Calculations with MACE-MPA-0 in MACE 0.3.16 are used to search 16 crystals that contain nitrogen for one with a mean nearest-neighbour distance of 1.5378 Å, within 0.0300 Å. Only one candidate is calculated at a time. The mean atomic mass of each candidate is already known and is listed below.

```
candidate,structure,mean atomic mass (u)
Ti3VCN3,Amm2,31
CaCN2,R-3m,20
ScAlN2,P-3m1,25
Sc3Si2N3O4,I-4m2,25
ZrTiNb2N4,C2/m,48
Ti2SN2,Cmc2_1,31
Hf5Ti3N8,C2/m,72
ZrMoN2,R-3m,54
Hf2CN,C2/m,96
B2SbN3,Cm,31
ZrHfNb2N4,Pmm2,64
Zr4C3N,Pm-3m,52
Y3AlN4,Cm,44
HfCrN,Cmmm,81
Sc3InN4,C2/c,38
Al4GaBN6,Cm,23
```

The selection is guided by earlier results for crystals that contain nitrogen, in which a higher mean atomic mass mostly accompanies a larger mean nearest-neighbour distance.

1. The first candidate chosen is Zr4C3N. Its mean nearest-neighbour distance is calculated as 2.3440 Å.
2. The value lies above the target. A candidate with a lower mean atomic mass is therefore needed, and CaCN2, with 20 u, is calculated, giving 1.5507 Å.

The crystal sought has thus been found, after two runs.